# Density of states near the Fermi level of Ti2Pb2P3F3 (Pmmm) and the biaxial strain in the (001) plane required for a given value

Which biaxial strain in the (001) plane gives Ti2Pb2P3F3 (Pmmm) a density of states near the Fermi level of 0.358 states/eV per atom, to a tolerance of 0.007 states/eV per atom? Runs with PBEsol in Quantum ESPRESSO 7.5 settle the question. The settings open to calculation are restricted to -4.5, -3, -1.5 and 0 %.

Starting at 0 %, one obtains 0.473 states/eV per atom. At the extreme setting used first, the value was too high. This leaves only the settings on one side to be tried. The run at −3 % gives 0.354 states/eV per atom. The result meets the target within the tolerance, and the search stops here, after two runs.